Using PET-OMat-S in UPET 0.3.1, we calculate the mean nearest-neighbour distance of one candidate at a time, looking among 12 crystals of three elements for one that gives 2.715 Å within 0.050 Å.

Before starting, it helps to list what we already know: the mean atomic mass of every candidate.

| candidate | structure | mean atomic mass (u) |
|---|---|---|
| Na2CdPb | F-43m | 91.4 |
| Li8TaO6 | R-3 | 22.2 |
| Rb2MnTe2 | Ibam | 96.2 |
| CaSi6N8 | Imm2 | 21.4 |
| Mg3PbS4 | Pm-3m | 51.0 |
| Al5NiCu4 | C2/m | 44.8 |
| CdSnO2 | P4/mmm | 65.8 |
| AlGa3P4 | Amm2 | 45.0 |
| La2In8Co | P4/mmm | 114.1 |
| PtRh2Ru3 | P3m1 | 117.4 |
| Ge3SnS4 | Cmmm | 58.1 |
| Zr3NbN4 | P4/mmm | 52.8 |

Earlier results for crystals of three elements show that those with a higher mean atomic mass mostly have a larger mean nearest-neighbour distance. We can use this to guide our choice.

Our first calculation is for Rb2MnTe2, with a result of 3.159 Å. To bring the value down toward the target, we try Ge3SnS4, with a lower mean atomic mass of 58.1 u. The result is 2.737 Å. This is within the tolerance of the target, so this crystal is the one we were looking for.